For MgCdSeS (P3m1), the biaxial strain in the (0001) plane giving a minimum direct gap of 2.403 eV, to within 0.006 eV, was sought through a series of calculations with HSE06@PBE in GPAW. The crystal structures had been relaxed beforehand with PBE. The runs were restricted to the following settings: -0.75, 0, +0.75 and +1.5 %.

The run at 0 % came first and gave 2.515 eV. Because the value was too high and the direction of change was not yet known, +1.5 % was tried next, with a result of 2.405 eV. The result lay within the tolerance around the target of 2.403 eV, so no further run was made.